## On the biaxial strain in the (110) plane needed for a given density in V (bcc)

For V (bcc), the aim is a density of 6.239 g/cm³, within 0.005 g/cm³, and the biaxial strain in the (110) plane needed for it is sought through calculations with PBE in VASP. Runs could be performed at -0.75, 0, +0.75 and +1.5 % and at no other settings.

The first run, at 0 %, gives 6.282 g/cm³. The value so far was too high. Since stretching a crystal usually lowers its density, the next run moved to +1.5 %, which gave 6.228 g/cm³.

The runs at 0 % and +1.5 % lie on either side of the target. At +0.75 %, between them, the value is 6.254 g/cm³. For the neighbouring settings +0.75 % and +1.5 %, the results fall on either side of 6.239 g/cm³ and both lie outside the tolerance. +1.5 % is the closer, with 6.228 g/cm³. A straight line between the two results meets the target at about +1.18 %.